For SrTiO3 (cubic perovskite), at which share of Ti replaced by Zr does the density come to 5.111 g/cm³ within 0.009 g/cm³? This is settled by PBE calculations in VASP. Worth bearing in mind that runs are limited to 0, 25, 50, 75 and 100 %.

Starting at 75 %, the result is 5.135 g/cm³.
Too high so far. A second run at 100 % is needed to see which way to move. Result: 5.176 g/cm³.
A straight line through the last two runs reaches the target at about 60 %. The nearest setting available is 50 %, which gives 5.089 g/cm³.
No setting hits the target. 50 % and 75 % are neighbours and 5.111 g/cm³ lies between their results, but neither is within the tolerance. Closest is 50 % at 5.089 g/cm³. A straight line between the two reaches 5.111 g/cm³ at about 62 %.